Here the biaxial strain in the (001) plane serves as the setting to be tuned. The goal is a mean nearest-neighbour distance of 2.637 Å for HfSnTe2S2 (Imma), within 0.001 Å, as calculated with PBEsol in VASP. Runs could be carried out at -2.4, -1.2, 0, +1.2 and +2.4 % and at no other setting.

The initial setting is 0 %. It gives 2.645 Å.
It is known that stretching a crystal usually moves its atoms apart. With the current value too high, this fixes the side on which the next setting lies. The run at -1.2 % gave 2.641 Å.
A linear estimate from the last two results points to about -2.4 %. The run at -2.4 %, the closest available setting, gives 2.637 Å.
With this result, the target of 2.637 Å is met within the tolerance. The search is complete.

The table below lists every run described above, in the order in which it was made.

```
strain (%),mean nearest-neighbour distance (Å)
0,2.645
-1.2,2.641
-2.4,2.637
```